For YTiGe (P4/nmm), the aim is to find the thickness of a film with (100) faces at which the density of states near the Fermi level comes to 1.81 states/eV per atom within 0.03 states/eV per atom. Calculations with PBEsol, carried out in GPAW, settle the matter. At our disposal are runs at the settings 4, 6, 8 and 10 Å and at no others, and it is within this set that the answer has to be found.

At 8 Å, the starting point, the result is 1.31 states/eV per atom. The value is below the target, and a single run leaves open which way to go. A further run is therefore made at 6 Å, with the result 1.47 states/eV per atom. Moving on in the same direction, as the last step did not go far enough, we reach 4 Å, where the calculation gives 1.80 states/eV per atom. That is close enough to 1.81 states/eV per atom, so no further run is needed.

The table below summarises the full sequence of runs just described, from the first to the last.

```
thickness (Å),DOS within 0.2 eV of the Fermi level (states/eV per atom)
8,1.31
6,1.47
4,1.80
```